Calculations with GPAW 26.7.0 at the PBE+D3(BJ) level were carried out candidate by candidate to find which of 9 crystals of space group P3m1 has a mean nearest-neighbour distance of 2.409 Å within 0.010 Å.

The following table lists the mean atomic mass, already known, for each of the candidates.

| candidate | mean atomic mass (u) |
|---|---|
| AlAuSeS | 83.75 |
| Ti2Te2SeS | 76.99 |
| HfPI | 112.12 |
| LuBiO3 | 86.39 |
| HfWTeS3 | 97.69 |
| NbMo3Te4Se4 | 100.59 |
| VMo2Se3S3 | 63.99 |
| TiPtMo2S8 | 57.61 |
| W4Te3Se5 | 126.08 |

In earlier results for crystals of space group P3m1, crystals with a higher mean atomic mass mostly had a larger mean nearest-neighbour distance as well, which guides the selection here.

1. A first calculation for Ti2Te2SeS gives 2.583 Å.
2. Being too high, this led us to a candidate with a lower mean atomic mass, namely TiPtMo2S8 (57.61 u), for which the calculation gives 2.409 Å.

Since this lies within the tolerance, this crystal is the one that was looked for, and two runs were needed in all.